Using PBEsol in the unnamed code, I calculate the minimum direct gap of 11 crystals of space group P3m1 one at a time until one reaches 3.258 eV within 0.060 eV. From earlier calculations I already have the formation energy for every candidate:

| candidate | formation energy (eV/atom) |
|---|---|
| Al2GaAs3 | −0.3945 |
| ScIn5N6 | −0.2849 |
| Mg4TeSe2S | −1.1450 |
| MgGePN | −0.4208 |
| MgCdTe2 | −0.6009 |
| Zn3Te2Se | −0.4672 |
| CuAgCl2 | −0.3997 |
| ZnCdTe2 | −0.3670 |
| ZnCd3Te4 | −0.3674 |
| Si3SnO8 | −2.3766 |
| AlAgSe2 | −0.5267 |

For crystals of space group P3m1, earlier results link a higher formation energy to a lower value of minimum direct gap in most cases. I pick candidates with this in mind.

The first candidate is Zn3Te2Se, with a minimum direct gap of 0.541 eV. That is too low, so I take a crystal with a lower formation energy next: Si3SnO8, whose formation energy is −2.3766 eV/atom. It gives 3.224 eV. This crystal meets the target, and I end the search.